Calculations with mBJ, run in VASP, are used here to find which of 14 crystals that contain carbon has an effective hole mass of 2.1 mₑ, within a tolerance of 0.1 mₑ, testing one candidate at a time. The crystal structures used here had been relaxed beforehand with a different method, r2SCAN. The table below gives the band gap for each candidate, taken from earlier calculations.

```
candidate         band gap (eV)
CaHgC2O6 (R-3)            4.076
ZrSi5Ge2C4 (R3)           0.977
Si2CO6 (C2)               8.759
Si5Ge2SnC4 (R3)           1.141
CdCS3 (R-3c)              1.586
Si11C (C2)                1.033
ZnSe3C (R-3c)             0.677
NaLiB2C2 (P-6m2)          2.001
SiC (R3m)                 2.910
Lu2H2C (I-4m2)            1.390
TiSiC2 (P6_3mc)           1.744
Si7GeC8 (F-43m)           2.363
La2H2C (I-4m2)            0.998
CaCd3C4O12 (P-1)          5.897
```

For crystals that contain carbon, earlier results suggest a useful rule: where the band gap is larger, the effective hole mass is mostly larger too. This helps decide which candidate to try. The calculation for Lu2H2C, the first candidate, gives 0.6 mₑ. This is too low, so the next candidate should have a larger band gap: CaHgC2O6, with 4.076 eV. It gives 2.2 mₑ. With this, the target of 2.1 mₑ is met within the tolerance, and the search among the crystals is over.